There are 12 crystals that contain gallium to choose from. The aim is a volume per atom of 22.9 Å³, within 0.5 Å³. Candidates are calculated one after the other with LDA in the unnamed plane-wave code.

For every candidate, the mean atomic mass is known beforehand. The following table gives it.

```
candidate    structure  mean atomic mass (u)
Mn2CrGaN          Pmm2                 49.12
Ga2AsP           P-4m2                 61.34
Ga2In2As3F3         R3                 65.08
Al3Ga3Sb5As         Cm                 81.15
GaFe2BiO6           R3                 48.64
GaInSeS            R3m                 73.89
Sc2GaP3          P-6m2                 42.09
GaInN2           P-3m1                 53.14
ScGaTeSe2          R3m                 80.04
GaAlAs2           P3m1                 61.64
Ga6As3P2N           Cm                 59.92
KNa3Ga6           I4mm                 52.64
```

We use a rule from earlier results for crystals that contain gallium. In these crystals, the volume per atom mostly rises with the mean atomic mass. So a higher mean atomic mass points to a larger volume per atom. The search begins with Ga6As3P2N, which gives 19.1 Å³. This is below the target. A higher mean atomic mass should help. Ga2In2As3F3 has a mean atomic mass of 65.08 u, and its result is 21.7 Å³. This result is too low. A crystal with a higher mean atomic mass is tried next. That is ScGaTeSe2, with a mean atomic mass of 80.04 u. It gives 22.9 Å³. The value meets the target of 22.9 Å³. The search ends with this crystal.